## Finding the strain along [0001] under uniaxial stress that gives ZnCoO3 (R-3) a target transverse strain

The aim of this search is to find the strain along [0001] under uniaxial stress at which the transverse strain of ZnCoO3 (R-3) reaches 0.148 %, within 0.030 %. The question is answered with PBEsol calculations in Quantum ESPRESSO. It should be kept in mind that the runs are restricted to the settings -1, -0.5, +0.5 and +1 %.

The first calculation, at -1 %, gives 0.280 %. So far the value is too high. Since a crystal that is stretched in one direction usually shrinks across it, the next setting should lie on the side that corrects this, and +0.5 % was chosen. It gave -0.126 %. Drawing a straight line through the last two runs places the target near -0.51 %. The closest setting that can be used is -0.5 %, and there the result is 0.138 %. The value now agrees with the target of 0.148 % within the tolerance, and the search is complete after three runs.